The task here is to find the shear strain between [110] and [001] at which Si (diamond) has a band gap of 1.07 eV, allowing 0.02 eV either way. The calculations use HSE06 in VASP. For this question, I am limited to 0, +1.8, +3.6 and +5.4 %.

My first run is at 0 %. The result is 1.16 eV. My first run used a setting at the end of the range, and its value came out too high. Only settings on one side remain, so I try +1.8 % next, which gives 1.06 eV.

This is within the tolerance, so the search ends here. Interpolating between the runs, I would reach exactly 1.07 eV at about +1.62 %.